The goal is a crystal with a density of states near the Fermi level of 1.44 states/eV per atom, within 0.04 states/eV per atom, from among 9 crystals of space group F-43m that contain rhenium. Each candidate is computed separately using PBEsol in VASP.

For each candidate, the volume per atom is already available from previous calculations.

| candidate | volume per atom (Å³) |
|---|---|
| YTaZnRe | 17.759 |
| CoCuRePb | 14.608 |
| MgTaZnRe | 15.682 |
| ErPt4Re | 16.770 |
| SrCaScReO6 | 12.586 |
| LuAlNiRe | 15.410 |
| ErAg4Re | 17.963 |
| ScTaZnRe | 16.308 |
| Be4GaRe | 9.787 |

For crystals of space group F-43m that contain rhenium, earlier results indicate that the density of states near the Fermi level is mostly higher where the volume per atom is larger. This serves as a guide. The search starts with Be4GaRe, which gives 0.54 states/eV per atom. To raise the value, a candidate with a larger volume per atom is taken: LuAlNiRe, at 15.410 Å³. The result is 0.80 states/eV per atom. Since the value is too low, the search moves to a larger volume per atom. YTaZnRe, with 17.759 Å³, gives 0.73 states/eV per atom. The rule of thumb fails for YTaZnRe, whose result moved away from the target. The volume per atom is therefore only a partial guide, and the search continues. A value below the target calls for a larger volume per atom. The choice is ErAg4Re, whose volume per atom is 17.963 Å³, and its result is 1.43 states/eV per atom. This crystal fulfils the condition. The search ends after four runs.